The question for GaSb (zinc blende) is at which share of Sb replaced by As its density reaches 5.56 g/cm³, within 0.01 g/cm³. We answer it with PBEsol calculations in VASP. Runs exist for 0, 25, 50 and 75 % and for no other settings, so the question has to be answered on this grid.

We start at 25 % and obtain 5.52 g/cm³. That is too low, and a single run does not show which way to move, so a second run follows at 75 %. It gives 5.38 g/cm³. Drawing a straight line through the last two results, we expect the target near 11 %. We run the closest available setting, 0 %, and obtain 5.57 g/cm³. Since this lies within the tolerance, no further runs are needed. In total the search took three runs.